# Candidates for a given bulk modulus from crystals that contain tungsten

The question is which of 10 crystals that contain tungsten has a bulk modulus of 59 GPa, within 1 GPa. The bulk modulus is calculated one candidate at a time with PET-OMat-S+D3(BJ) in UPET.

For each candidate, the formation energy is already available from earlier calculations. These values are collected in the following table.

```
candidate          formation energy (eV/atom)
WSe2 (P6_3/mmc)                       -0.5561
W2MoSe2S4 (Cm)                        -0.8513
Cu2WSe2S2 (P2)                        -0.3408
W3MoTe3Se4S (Pm)                      -0.4406
WMo2Se6 (Cm)                          -0.6410
W2TeSe3 (P2_1/m)                      -0.4221
W4TeSe7 (Cm)                          -0.4883
WMoTe2Se2 (P-6m2)                     -0.3577
W4TeSe6S (Cm)                         -0.5344
WSeS (P-3m1)                          -0.7490
```

Among crystals that contain tungsten, a higher formation energy mostly goes with a lower bulk modulus. The search uses this rule to choose the next candidate.

We start with WSe2. The calculation gives 57 GPa.

Too low, so we move to a lower formation energy. The candidate is WMo2Se6, at -0.6410 eV/atom. The calculation yields 55 GPa.

Contrary to expectation, WMo2Se6 moved the result away from the target. The formation energy is only a rough guide. A lower formation energy should bring the value up, so WSeS is chosen, with -0.7490 eV/atom. Its result is 59 GPa.

This crystal meets the requirement. The search ends after three runs.